Finding the biaxial strain in the (0001) plane that gives Zn5CoO6 (P3m1) a target density

The question is which biaxial strain in the (0001) plane brings the density of Zn5CoO6 (P3m1) to 5.56 g/cm³ within 0.01 g/cm³. I calculate this with PBEsol in VASP 6.6.1. My calculations cover -1, 0, +1 and +2 % and nothing else.

I start at -1 %, which gives 5.73 g/cm³. Because stretching a crystal usually lowers its density and the current value is too high, the next setting to try is +1 %. It gives 5.61 g/cm³. The last two runs, joined by a straight line, point to about +1.8 %. I take +2 % as the nearest setting and obtain 5.56 g/cm³. With this, the search is done. The result is within the tolerance, and it took three runs.